Target maximum zone-centre phonon frequency without LO shift of SiSn (Pmma) and the corresponding biaxial strain in the (001) plane

The aim is to establish, by GFN1-xTB calculations in tblite 0.8.0, the biaxial strain in the (001) plane at which the maximum zone-centre phonon frequency without LO shift of SiSn (Pmma) equals 465.62 cm⁻¹ to within 1.00 cm⁻¹. Runs are limited to -2.4, -1.6, -0.8 and 0 %, and no intermediate settings are available.

The first run, at -2.4 %, gives 484.49 cm⁻¹. Because the first setting was at the edge of the range and its value was too high, the remaining settings all lie in one direction. -1.6 % follows and returns 478.27 cm⁻¹.

A straight line through the last two runs suggests +0.03 %. The nearest setting that can be used is 0 %, giving 465.10 cm⁻¹. The value falls within tolerance, which concludes the search after three runs.